The aim here is to find which of 9 crystals that contain antimony has a Young's modulus of 35.88 GPa within 2.00 GPa, calculating the Young's modulus with PET-OMAD-S in UPET for one candidate at a time. Known from earlier work, the volume per atom of each candidate appears in the table below.

| candidate | structure | volume per atom (Å³) |
|---|---|---|
| CaCd2Sb2 | P-3m1 | 27.83 |
| In5Sb4P | R3m | 32.64 |
| In2BSb3 | I-4m2 | 28.21 |
| Ba4BiSb | I4mm | 42.20 |
| Ag3AuPd3Sb | Pmmm | 16.29 |
| Al2BSb2As | P3m1 | 23.15 |
| Ga6BiSb5 | P-4m2 | 29.00 |
| Cs2CuSbBr6 | P4/mmm | 32.34 |
| AlIn3Sb2PN | Pmm2 | 24.56 |

Earlier results for crystals that contain antimony show that those with a larger volume per atom mostly have a lower Young's modulus, and this guided the choice of candidates.

Starting with Ag3AuPd3Sb, the calculation yields 113.46 GPa.

The value is too high, which points to a crystal with a larger volume per atom, and In5Sb4P, whose volume per atom is 32.64 Å³, yields 52.90 GPa.

Being too high, the result leads to Ba4BiSb, a candidate with a larger volume per atom of 42.20 Å³. Its calculation gives 34.77 GPa.

This is the crystal the search was looking for, so no further candidates were examined.